We searched 14 crystals of space group Cmcm that contain cobalt for one with a volume per atom of 21.75 Å³ (within 0.70 Å³). Candidates were calculated one after another with PBE in VASP. The candidates and their already known mean atomic masses were as follows.

| candidate | mean atomic mass (u) |
|---|---|
| Cr3Co3IrC7 | 44 |
| Zr2CoSn4 | 102 |
| Ga3Co5SiGe | 60 |
| LaGa6Co2Ru | 78 |
| ScZrCoGe4 | 69 |
| Sr3CoC7 | 37 |
| Ca4Co4Si2Ge | 48 |
| Co2NiSi6 | 38 |
| CaZnIn3Co | 85 |
| Rb2CoBi2 | 130 |
| Tm2Al9Co3 | 54 |
| CsHoCoSe3 | 99 |
| ErCo2BP | 65 |
| Sm2Al9Co3 | 51 |

For crystals of space group Cmcm that contain cobalt, earlier results indicated that the volume per atom is mostly larger where the mean atomic mass is higher. The choice was guided by this.

1. First calculated was ErCo2BP, with a volume per atom of 12.86 Å³.
2. Too low. The next candidate, CsHoCoSe3, had a higher mean atomic mass of 99 u and came out at 30.23 Å³.
3. Joining the last two results by a straight line gave a mean atomic mass of about 82 u. We took CaZnIn3Co, the nearest remaining candidate at 85 u, and got 21.67 Å³.

That matched the target of 21.75 Å³, and no further crystals were checked.